The task was to find which of 9 sheets that contain sulfur has an ionisation energy of 7.009 eV, within 0.050 eV. The ionisation energy was calculated for one candidate at a time with r2SCAN in GPAW. All calculations used structures previously relaxed at the r2SCAN+D3(BJ) level.

The band gap of each candidate was already known from earlier calculations and is listed below.

| candidate | form | band gap (eV) |
|---|---|---|
| HfS2 | 3 layers | 1.6 |
| SnS2 | 4 layers | 1.9 |
| GeSnS4 | 3 layers | 1.5 |
| Sn4TeSe4S3 | single layer | 1.0 |
| Hf2SnS6 | single layer | 1.5 |
| NbSeSBr2 | 2 layers | 1.3 |
| PtSnS4 | 2 layers | 1.3 |
| Hf2TeSeS2 | single layer | 0.4 |
| MnS2 | single layer | 0.8 |

Earlier results for sheets that contain sulfur showed that those with a larger band gap mostly had a higher ionisation energy. This trend was used to choose the next candidate.

Run one was done for Hf2TeSeS2 and gave 5.172 eV. The value was below the target. SnS2 followed, with a larger band gap of 1.9 eV, and yielded 7.036 eV. The requirement was met, and no further crystals were examined.